A series of GFN1-xTB calculations in tblite was undertaken to establish the pressure at which the volume per atom of C (diamond) lies within 0.004 Å³ of 5.526 Å³. The available settings are limited to 0, 2, 4, 6 and 8 GPa, and calculations at intermediate values are not possible.

The initial run was made at 0 GPa and produced 5.566 Å³. It is established that pressure lowers the volume per atom. Given that the value so far is too high, the next setting to examine is 4 GPa, and its result is 5.525 Å³. The result is within the tolerance, so no further runs are required.